Our aim is to tune the pressure until the lattice parameter a of FeNi5 (P-3m1) equals 2.469 Å within 0.002 Å, with every step computed using PBE in VASP 6.6.1. The calculations, however, can only be carried out at 0, 2, 4, 6 and 8 GPa, and at no other settings.

We begin at 8 GPa, where the calculation yields 2.464 Å.

The result up to this point is too low. It is known that pressure usually shortens the lattice parameters, so the setting has to be shifted accordingly, and with 6 GPa the calculation gives 2.472 Å.

Between the neighbouring settings 6 GPa and 8 GPa the result passes the target of 2.469 Å, but neither of them lands within the tolerance. The search therefore stops here, with 6 GPa as the closest setting at 2.472 Å. Drawing a straight line between the two results, one would expect to hit the target at about 6.8 GPa.